The goal is to find which of 10 films that contain tellurium has an electron affinity of 3.991 eV, within 0.040 eV. The electron affinity is calculated with PBEsol in VASP, one candidate at a time.

Earlier calculations provide the band gap of all candidates. These values are listed below.

```json
[
  {"candidate": "Ge3TeSeS(11-20)", "crystal structure": "P3m1", "film": "4.0 Å", "band gap (eV)": 0.859},
  {"candidate": "AlAuTe2(11-20)", "crystal structure": "R3m", "film": "4.5 Å", "band gap (eV)": 1.952},
  {"candidate": "Cd5HgTe3Se3(010)", "crystal structure": "Cm", "film": "13.4 Å", "band gap (eV)": 0.805},
  {"candidate": "CdHg2Te3(010)", "crystal structure": "–", "film": "14 Å, Te at the surface", "band gap (eV)": 0.571},
  {"candidate": "CdSiTeC(11-20)", "crystal structure": "R3m", "film": "3.9 Å", "band gap (eV)": 1.382},
  {"candidate": "SnTe2(001)", "crystal structure": "Pa-3", "film": "14.9 Å", "band gap (eV)": 0.206},
  {"candidate": "Cd5Te4Se(010)", "crystal structure": "R3m", "film": "4.5 Å", "band gap (eV)": 1.958},
  {"candidate": "Mg2TeS(11-20)", "crystal structure": "P3m1", "film": "6.4 Å", "band gap (eV)": 2.576},
  {"candidate": "Zn3TeSeS(100)", "crystal structure": "Imm2", "film": "6.1 Å", "band gap (eV)": 1.470},
  {"candidate": "Cd2Pb3Te2S3(11-20)", "crystal structure": "R3m", "film": "6.3 Å", "band gap (eV)": 0.309}
]
```

The choice of candidate follows earlier results. For films that contain tellurium, the electron affinity mostly falls as the band gap rises.

For the first run, I chose CdHg2Te3(010). Its calculated electron affinity is 4.458 eV.

The last result is above the target. So I looked for a larger band gap. Zn3TeSeS(100) has a band gap of 1.470 eV and gives 3.779 eV.

A linear estimate from the last two results gives a band gap of about 1.189 eV. The closest remaining candidate is CdSiTeC(11-20), at 1.382 eV. Its result is 4.025 eV.

This crystal meets the target. No further candidates need to be checked.